The question here is which pressure gives LaYO3 (P3m1) a lattice parameter c of 5.867 Å, within 0.009 Å. I calculated it with PET-MAD-S 1.6 in UPET. I have 0, 1.5, 3 and 6 GPa to choose from when setting up runs, and nothing in between.

I started at 0 GPa, which gives 6.052 Å.

The result so far is too high. Since pressure usually shortens the lattice parameters, I moved to 3 GPa, which gives 5.952 Å.

A straight line through the last two runs reaches the target at about 5.6 GPa. The nearest setting available is 6 GPa, which gives 5.869 Å.

That is within the tolerance, so the search ends here.